Among 10 crystals that contain tin, we look for one with an electronic permittivity of 6.1, to within 0.1. Candidates are calculated one after another with PBE in VASP 6.6.1. The table gives the band gap of the candidates, taken from earlier calculations.

| candidate | structure | band gap (eV) |
|---|---|---|
| Li2MoSnO6 | R3 | 2.12 |
| Hf2TiSnO8 | P-42m | 3.17 |
| HfTiSn2O6 | Pmm2 | 1.59 |
| TiSnO4 | Pnc2 | 2.83 |
| Si9Sn | I-4 | 0.62 |
| BaSrZrSnO6 | I-4 | 3.75 |
| ZrTiSnPbO6 | Pmm2 | 1.61 |
| Sr2TiSnO6 | Fm-3m | 3.04 |
| Si7SnC8 | Pm | 1.50 |
| Si3SnO8 | C2/m | 3.05 |

Among crystals that contain tin, a larger band gap has mostly gone with a lower electronic permittivity in earlier results. The search uses this as a guide.

The search begins with TiSnO4, which gives 5.6. Since the value is below the target, we move to a smaller band gap and take Li2MoSnO6, whose band gap is 2.12 eV. The result is 5.8. Too low, so a smaller band gap is chosen: ZrTiSnPbO6, at 1.61 eV. Result: 6.1. This is the crystal that was looked for. The search took three runs.